Share of Sb replaced by Bi required for a target Debye temperature in Li3Sb (Fm-3m)

The question is which share of Sb replaced by Bi brings the Debye temperature of Li3Sb (Fm-3m) to 261.65 K, within 5.00 K. Calculations with PBEsol in VASP answer it. Runs are available only at 0, 33.3, 66.7 and 100 %.

Run 1 at 0 % yields 361.47 K. Run one sat at the edge of the available settings and came out too high. With one side left to search, 33.3 % is next. Result: 320.13 K.

A straight line through the last two runs reaches the target at about 80 %. The nearest available setting, 66.7 %, gives 288.82 K. From a straight line through the two latest results, the target is expected near 96 %. At 100 %, the nearest setting available, the result is 264.07 K. The target was 261.65 K. This result is within tolerance, and the search stops here.